### Screening of crystals that contain phosphorus for a target minimum direct gap

It is to be found which of 15 crystals that contain phosphorus reaches a minimum direct gap of 1.35 eV to within 0.05 eV. For this, RPBE calculations in GPAW are run on one candidate at a time. Prior to these calculations, all structures were relaxed with PBEsol. Each candidate is listed below with its mean atomic mass, which was known beforehand.

| candidate | mean atomic mass (u) |
|---|---|
| ScGaP2 (P3m1) | 44 |
| AlIn2P3 (Imm2) | 58 |
| Mg5ZnBiAsP2 (Amm2) | 53 |
| In3AsP2 (P3m1) | 80 |
| AlInAsP (R3m) | 62 |
| AlGa2AsP2 (P3m1) | 51 |
| Al3Sb5As4P4 (P1) | 70 |
| Al3Ga2P5 (Imm2) | 38 |
| Ga2B3P5 (Imm2) | 33 |
| Al2In2SbP3 (Amm2) | 62 |
| AlBP2 (R3m) | 25 |
| B2PN (R3m) | 17 |
| Al2In4Sb2AsP3 (Cm) | 77 |
| AlGa5In2P8 (P3m1) | 53 |
| Al2GaInAs3P (Pm) | 62 |

For crystals that contain phosphorus, it is known from earlier results that a higher mean atomic mass mostly goes with a smaller minimum direct gap. Candidates are chosen with this in mind.

A first calculation was made for Mg5ZnBiAsP2, giving 0.58 eV.

To bring the result up, a candidate with a lower mean atomic mass is needed. The next calculation is for Ga2B3P5, with a mean atomic mass of 33 u, and gives 0.75 eV.

The value is too low. The search moves to a lower mean atomic mass. For B2PN, with 17 u, the result is 1.36 eV.

A value of 1.36 eV, obtained for B2PN, meets the target of 1.35 eV, so no further candidates were calculated after three runs.